We searched 11 crystals that contain strontium for one with a mean nearest-neighbour distance of 2.665 Å, to within 0.050 Å. Candidates were calculated one after the other with PBE+D4 in CP2K 2026.2.

The following table gives the known mean atomic mass of each candidate.

| candidate | structure | mean atomic mass (u) |
|---|---|---|
| Sr2HN | R-3m | 48 |
| SrZnAsF | P4/nmm | 62 |
| SrO | P6_3/mmc | 52 |
| K5BaSrSb3 | I-4m2 | 79 |
| Sr2NCl | R-3m | 56 |
| Rb2SrZnF6 | P4/mmm | 44 |
| Sr2ZnN2 | I4/mmm | 54 |
| SrCd2As2 | P-3m1 | 92 |
| K5Sr2Sb3 | I4/mmm | 74 |
| Sr2Hg2TeC | P-6 | 119 |
| SrCaSbI | P4/mmm | 94 |

For crystals that contain strontium, earlier results indicate that the mean nearest-neighbour distance is mostly larger where the mean atomic mass is higher. The choice of candidates follows this trend. A first calculation for SrCaSbI gives 3.180 Å. Since the result is too high, we moved to a lower mean atomic mass and calculated K5Sr2Sb3 (74 u), obtaining 3.547 Å. The result for K5Sr2Sb3 moved away from the target, against the rule of thumb, so the mean atomic mass is not all that matters here. The search continues nonetheless. Since the result is too high, we moved to a lower mean atomic mass and calculated Sr2HN (48 u), obtaining 2.641 Å. That matches the target of 2.665 Å, so this is the crystal sought, found after three runs.